### Searching crystals of 5 elements for a set band gap

The task was to find, among 11 crystals of 5 elements, one whose band gap was 2.307 eV within 0.050 eV. Candidates were calculated one at a time with PBE+D3(BJ) in GPAW. The geometries used here came from an earlier relaxation with PBEsol.

The mean atomic mass was already known for each candidate and is listed below.

```json
[
  {"candidate": "AlGa2InSb3As", "structure": "Pm", "mean atomic mass (u)": 90.18},
  {"candidate": "AlGaIn4Sb4As2", "structure": "Cm", "mean atomic mass (u)": 99.41},
  {"candidate": "K2Ag2SiGeO6", "structure": "C2", "mean atomic mass (u)": 40.89},
  {"candidate": "Sr3Zn6Sb3As2P", "structure": "P31m", "mean atomic mass (u)": 80.08},
  {"candidate": "AlGaIn2SeS3", "structure": "Pm", "mean atomic mass (u)": 62.69},
  {"candidate": "Al2GaInSb2As2", "structure": "Pmm2", "mean atomic mass (u)": 78.98},
  {"candidate": "AlGaAg2Se2S2", "structure": "C2", "mean atomic mass (u)": 66.81},
  {"candidate": "NaLi2AgH8N4", "structure": "C2", "mean atomic mass (u)": 13.05},
  {"candidate": "AlGa2InSbAs3", "structure": "Pmm2", "mean atomic mass (u)": 78.47},
  {"candidate": "AlGaInSbN2", "structure": "Cm", "mean atomic mass (u)": 60.22},
  {"candidate": "CsKSI3Br3", "structure": "R3m", "mean atomic mass (u)": 91.61}
]
```

Earlier results for crystals of 5 elements showed that those with a higher mean atomic mass mostly had a smaller band gap, and this guided the choice.

1. For the first candidate, AlGaIn2SeS3, the band gap came out as 1.208 eV.
2. The result was below the target, so K2Ag2SiGeO6 came next, at a lower mean atomic mass of 40.89 u. It gave 1.308 eV.
3. The value fell short of the target, so we moved to a lower mean atomic mass and took NaLi2AgH8N4 (13.05 u), which gave 2.294 eV.

This was the crystal being looked for, and the search ended there.